This entry documents a search among 10 crystals of four elements for an effective hole mass of 0.4 mₑ (tolerance 0.1 mₑ), evaluating candidates individually with PBE+D3(BJ) in VASP.

Each candidate's band gap has already been calculated. The values are given in the table below.

```
candidate,structure,band gap (eV)
ZnAl2P2I2,Fmm2,0.8
CaZnSn2O4,I4mm,1.6
V2MoSiO10,P-4,1.7
ZnPbTeSe,R3m,0.6
ZrSn3SeS7,P3m1,0.4
Al2GaBN4,Amm2,1.8
MgCdSn2O4,Pm,0.6
Ca2SnPbF8,P4mm,3.4
Sb3AsTe5S,R3m,0.3
NbSeSBr2,P-1,1.2
```

For crystals of four elements, earlier results indicate that band gap and effective hole mass mostly rise together. Candidates with a larger band gap are therefore expected to have a larger effective hole mass. Calculated first, Al2GaBN4 has an effective hole mass of 2.0 mₑ. To bring the result down, a crystal with a smaller band gap is chosen, namely Sb3AsTe5S at 0.3 eV, and it yields 0.1 mₑ. Too low, so the search moves to a larger band gap. ZnPbTeSe, with 0.6 eV, gives 0.4 mₑ. The search therefore ends with this crystal, having required three runs in total.